**Target in-plane stress of Hf (hcp): scan over biaxial strain in the (10-10) plane**

We searched for the biaxial strain in the (10-10) plane that brought the in-plane stress of Hf (hcp) to -1.8 GPa, within 0.3 GPa, using PBEsol calculations in GPAW 26.7.0. The available settings were -1.5, -0.75, +0.75 and +1.5 %, and no runs were made at other values.

The first run, at +0.75 %, gave 1.7 GPa. Because more stretching needs more tensile stress, a value that was too high pointed towards -0.75 %. The run at -0.75 % gave -1.8 GPa. This was close enough to the target, and we stopped the search at that point.